The aim is to identify, among 9 crystals that contain potassium, one with a band gap of 2.367 eV (within 0.100 eV), calculating candidates one after another with HSE06@PBE in GPAW 26.7.0. Prior to computing the properties, each structure was relaxed with PBEsol.

Already available for all candidates is the mean atomic mass, as listed here.

| candidate | structure | mean atomic mass (u) |
|---|---|---|
| K2SnCl6 | Fm-3m | 45.5 |
| KPTeH2O3 | Cm | 31.0 |
| CsKSn2I6 | P4/mmm | 117.1 |
| K2TlBiCl6 | Fm-3m | 70.4 |
| K2Te3 | Pnma | 92.2 |
| RbK5Cl6 | C2/m | 41.1 |
| CsK3I4 | Pm-3m | 94.7 |
| K4SrSe2I2 | P4/mmm | 72.9 |
| K2PtBr6 | P4/mnc | 83.6 |

For crystals that contain potassium, earlier results indicate that the band gap is mostly smaller where the mean atomic mass is higher. This relation was used to choose candidates.

For K2SnCl6, the first candidate, the result is 3.733 eV.

The value lies above the target. The search therefore moves to K2TlBiCl6, whose mean atomic mass of 70.4 u is higher, and obtains 2.351 eV.

This crystal is therefore the one sought, and the search ends here.